## A chosen lattice parameter a for Si (R-3), reached by varying the share of Si replaced by Sn

The target for Si (R-3) is a lattice parameter a of 9.433 Å, within 0.100 Å. The setting to find is the share of Si replaced by Sn, and PBEsol calculations in VASP 6.6.1 are used for it. Calculations can be done at 0, 25, 50, 75 and 100 % and at no other setting.

Run one is at 50 % and yields 10.343 Å.

The value is above the target. To see which way the setting acts, we try 0 % and get 9.369 Å.

Good enough. The search is finished.

If exactly 9.433 Å is wanted, interpolation between runs points to about 3.3 %.